Search over biaxial strain in the (001) plane for a target band gap in SnO2 (Pbcn)

We want to know the biaxial strain in the (001) plane at which SnO2 (Pbcn) has a band gap of 3.3 eV, to within 0.1 eV. The runs below were done with HSE12 in the unnamed code. The crystal structures were relaxed beforehand with a different method, r2SCAN. Calculations are available only at the following settings: 0, +0.8, +1.6 and +2.4 %.

We start at 0 %, which gives 3.7 eV. With the first run at the edge of the range and its value too high, there is just one direction left. We continue with +1.6 % and obtain 3.5 eV. The step helped but did not reach the target, so we continue in the same direction to +2.4 %. The result is 3.3 eV. This is within the tolerance, so the search stops here.